**What biaxial strain in its plane gives TlBr (single layer) the band gap we are after**

The question was at which biaxial strain in its plane the band gap of TlBr (single layer) reaches 3.070 eV, to within 0.006 eV. I've tried to answer it with PBE calculations in VASP 6.6.1. We can run at 0, +0.8, +1.6 and +3.2 %, but not at anything in between or beyond those.

I started at 0 %, which gave 3.012 eV.

The opening run took the setting at one limit of the range and fell short. Every remaining candidate therefore lay on one side, and +0.8 % came next, giving 3.040 eV.

Drawing a straight line through the last two results gives about +1.66 % for the target. The closest setting I could use was +1.6 %, and there the result was 3.072 eV.

That falls within the tolerance, so no further runs were needed.